At what pressure does the lattice parameter a of Sn3Te2Se (P-3m1) come to 4.39 Å, within 0.01 Å? This is settled by calculations with ABINIT using PBE. It should be kept in mind that the available settings are limited to 0, 2, 4 and 8 GPa.

Starting at 0 GPa, one obtains 4.45 Å. The result so far was too high, and since pressure usually shortens the lattice parameters, the next run used 2 GPa, which gave 4.39 Å. Since this meets the target of 4.39 Å within the tolerance, the search ended here, having required two runs in all.